## Adjusting share of Al replaced by Ge to reach a target mean nearest-neighbour distance in AlNi (CsCl type)

The task is to find the share of Al replaced by Ge that brings the mean nearest-neighbour distance of AlNi (CsCl type) to 2.516 Å within 0.003 Å. To this end, calculations were performed with r2SCAN in the unnamed plane-wave code. Runs are possible at 0, 25, 50, 75 and 100 % and at no other settings.

The initial run was made at 50 % and produced 2.495 Å.

As the value is too low and the direction of the dependence is not yet known, a second run followed at 0 %, with the result 2.480 Å.

The last step went in the wrong direction, so the next run was made on the other side, at 75 %. It gave 2.515 Å.

This lies within the tolerance of the target, and the search is concluded after three runs.